This part searches for a value of the share of S replaced by Te that brings the mean nearest-neighbour distance of W2MoSe3S3 (single layer) to 2.4571 Å. Results within 0.0070 Å count as a match. The method is PBE, and the program is GPAW. We were limited to runs at 0, 33.3, 66.7 and 100 %.

The first run, at 66.7 %, gives 2.5417 Å. The result is above the target. With only one run, the direction is not yet known. A second run at 33.3 % gives 2.5069 Å.

The last change helped, but the target is still not met. The next setting, 0 %, goes further in the same direction. It gives 2.4562 Å. The result matches 2.4571 Å within the tolerance. So the search stops after three runs. Interpolation between the runs suggests that 2.4571 Å is reached exactly at about 0.6 %.